## Identification of a crystal with a given band gap from among crystals of 5 elements

From 10 crystals of 5 elements, a crystal is to be identified whose band gap is 0.7 eV, within 0.1 eV. The band gap is obtained one candidate at a time from EV93 calculations in VASP. The crystal structures had been relaxed with r2SCAN before these calculations. Already known for all candidates is the mean atomic mass, listed in the table below.

| candidate | structure | mean atomic mass (u) |
|---|---|---|
| Sr2Au2SeSF2 | P4mm | 89.8 |
| MgZnAlCuTe4 | I-4 | 86.3 |
| Ba2SrCaNb2O9 | P-3m1 | 48.8 |
| Sr2Li2SeSF2 | P4mm | 42.3 |
| Ga2CuAgTe3Se | Pc | 96.6 |
| Sr2Cu2SeSF2 | P4mm | 56.4 |
| ZnCuAgSnTe4 | Aem2 | 108.2 |
| ZnCuAgSnTe4 | Ama2 | 108.2 |
| BaSrCa2Nb2O9 | P-3m1 | 42.3 |
| ZnCuAgSnTe4 | I-4 | 108.2 |

The choice is guided by earlier results for crystals of 5 elements: where the mean atomic mass is higher, the band gap mostly takes a smaller value.

The first candidate is ZnCuAgSnTe4 (I-4), whose band gap comes out as 0.0 eV. The value is too low. Taking Ga2CuAgTe3Se next, whose mean atomic mass is 96.6 u and thus lower, gives 0.0 eV. Since the value is too low, a candidate with a lower mean atomic mass is chosen, namely Sr2Au2SeSF2 (89.8 u). The calculation gives 0.8 eV. This lies within the tolerance, and the crystal is accordingly the one sought.